The task is to find which of 13 crystals that contain antimony has a band gap of 4.43 eV, give or take 0.10 eV. Each candidate is calculated in turn with PBEsol0, using VASP. Before these calculations, each structure was relaxed with another method, PBE. We already know the mean atomic mass of all candidates. The table lists it.

| candidate | structure | mean atomic mass (u) |
|---|---|---|
| In6SbAs2P3 | P31m | 88 |
| AlIn3Sb2As2 | Cm | 96 |
| PbSbPO6 | P312 | 51 |
| Ga2SbAs | P-4m2 | 84 |
| PbBiSbO6 | P312 | 70 |
| Al3Ga3Sb3As2P | P31m | 70 |
| CuSbSe2 | Pnma | 86 |
| Al4SbAs3 | Pmm2 | 57 |
| AlGa6Sb2As5 | Cm | 76 |
| LaCuSbCl | R3m | 90 |
| In3SbP2 | I-4m2 | 88 |
| Al5Sb2As2P | Cm | 56 |
| Ta3SbO10 | Amm2 | 59 |

For crystals that contain antimony, earlier results suggest a useful rule: where the mean atomic mass is higher, the band gap is mostly smaller. This helps decide which candidate to try.

1. First in line is Ga2SbAs, with a result of 0.97 eV.
2. The result is below the target. Turning to a crystal with a lower mean atomic mass, we pick Al5Sb2As2P (56 u) and get 2.22 eV.
3. This is too low, so the next candidate should have a lower mean atomic mass: PbSbPO6, with 51 u. It gives 4.48 eV.

This result is within the tolerance, and so this crystal is the answer to the search.